**Exercise: matching a band gap within a set of crystals that contain gallium**

The task is to find, among 9 crystals that contain gallium, a crystal whose band gap is 2.8 eV within 0.1 eV. Each candidate is computed in turn with SCAN in VASP. Structural relaxation was not part of these runs: it had been done before with r2SCAN.

Already available for each candidate is its mean atomic mass, as listed here.

```
candidate         mean atomic mass (u)
ScZnGaO4 (R3m)                    34.9
GaInS3 (R3c)                      56.1
GaFeO3 (R3c)                      34.7
GaInSb2 (P3m1)                   107.0
Al2GaInSbP3 (P1)                  56.6
Sc2AlGaN4 (I-4)                   30.3
RbGaS2 (C2/c)                     54.8
GaSbAsP (R3m)                     74.3
Al3GaSb2As2 (Pm)                  68.0
```

Among crystals that contain gallium, earlier results show that the band gap is mostly smaller where the mean atomic mass is higher. This rule guides the search.

The first candidate is Al2GaInSbP3, whose band gap comes out as 1.0 eV. As the value falls short of the target, the next candidate should have a lower mean atomic mass. This is Sc2AlGaN4, at 30.3 u, which gives 3.2 eV. By a straight line through the two latest results, the target lies near a mean atomic mass of 35.1 u. Trying ScZnGaO4 (34.9 u) gives 2.8 eV. That result matches the target of 2.8 eV, and the search stops after three runs.